### Finding a wanted formation energy among crystals that contain gallium

Among 14 crystals that contain gallium, one is sought whose formation energy equals -2.41 eV/atom within 0.09 eV/atom. Each candidate is calculated in turn with MACE-MPA-0 in MACE.

Earlier calculations give the mean nearest-neighbour distance of each candidate, as listed in the following table.

```
candidate,structure,mean nearest-neighbour distance (Å)
Mn3Ga2Co6Ge,P-3m1,2.468
AlGa2InSb4,Pmm2,2.702
Ga2In2Sb3As,R3m,2.676
Ga2CdSnO6,P-6m2,2.042
Mn2GaTlNi4,R-3m,2.480
YGa2,P6/mmm,2.691
Sc2Zr2GaIn,P-6m2,2.914
CaGa2Si2O8,P-3c1,1.723
Li3Al2GaO6,Cm,1.801
Ga6As3P2N,P3m1,2.319
GaNi4CuSe8,F-43m,2.432
NbGaO4,P2_1/c,2.015
Ba2Ga2HgO6,R-3m,2.018
GaSbP2,P-4m2,2.460
```

Among crystals that contain gallium, a larger mean nearest-neighbour distance has mostly gone with a higher formation energy in earlier results, and the search makes use of this. The calculation for Sc2Zr2GaIn, the first candidate, gives -0.32 eV/atom. Since the result is above the target, a crystal with a smaller mean nearest-neighbour distance is chosen next. This is Ga2CdSnO6, whose mean nearest-neighbour distance is 2.042 Å, and its result is -1.36 eV/atom. Because the last result is too high, the search moves to a crystal with a smaller mean nearest-neighbour distance, namely CaGa2Si2O8 (1.723 Å). The result is -2.71 eV/atom. A straight line through the last two results places the target at a mean nearest-neighbour distance of about 1.794 Å. Of the remaining candidates, Li3Al2GaO6 comes nearest, with 1.801 Å, and it gives -2.40 eV/atom. That result is within the tolerance, so this is the crystal that was sought.